Among 14 crystals of two elements, we seek one whose density equals 11.360 g/cm³ within 0.500 g/cm³, evaluating the candidates one after another with PET-OMAD-S in UPET.

For each candidate, the mean atomic mass is already available, as shown in the following table.

| candidate | mean atomic mass (u) |
|---|---|
| MgF2 (rutile) | 20.77 |
| Si7Pb (R3m) | 50.47 |
| LuAl3 (Cu3Au type) | 63.98 |
| TiSe (WC type) | 63.42 |
| SiPb2 (Imm2) | 147.49 |
| W4Mo (I4/m) | 166.26 |
| FeB4 (Pnnm) | 19.82 |
| Si5Sn3 (Pmm2) | 62.07 |
| ZrBe12 (I4/mmm) | 15.34 |
| PdF2 (rutile) | 48.14 |
| ReP3 (Pnma) | 69.78 |
| Ta3Ga2 (P4/mbm) | 136.46 |
| WMo (Ama2) | 139.90 |
| FeRu (WC type) | 78.46 |

Among crystals of two elements, a higher mean atomic mass has mostly gone with a higher density in earlier results, which helped direct the search.

The first calculation, for TiSe, yields 6.394 g/cm³. This is too low, so a crystal with a higher mean atomic mass comes next: Ta3Ga2, whose mean atomic mass is 136.46 u. It gives 13.990 g/cm³. The result is above the target, so FeRu, with a lower mean atomic mass of 78.46 u, is calculated next and gives 11.104 g/cm³. Since this result lies within the tolerance, the crystal is the one sought, and no further candidates were needed.